The question is this. At what biaxial strain in the (001) plane does the band gap of ZnCd3Se3S (Pm) reach 0.60 eV, within 0.01 eV? We answer it with PBE calculations in VASP. The available settings are 0, +0.8, +1.6 and +2.4 %. No others can be run.

A first calculation at 0 % gives 0.64 eV.

The first setting was the outermost one available. Its value was too high. So the remaining choices all lie on one side. We try +0.8 % next and obtain 0.60 eV. That lies within the tolerance. The search is complete after two runs.